## Search over pressure for the target Debye temperature of Pt3Sn (Cu3Au type)

This search looks for the pressure at which the Debye temperature of Pt3Sn (Cu3Au type) comes to 280.74 K, within 1.00 K, using PBEsol in VASP 6.6.1. We can run calculations only at 0, 3, 6, 9 and 12 GPa.

At 0 GPa, the first calculation yields 259.40 K.

The opening run at the extreme setting falls short of the target. This leaves settings on one side only, and 3 GPa comes next, with a result of 266.94 K.

A straight line through the two latest results meets the target near 8.5 GPa, so the next run uses 9 GPa and returns 280.77 K.

The target of 280.74 K is met within the tolerance, so no further run is needed.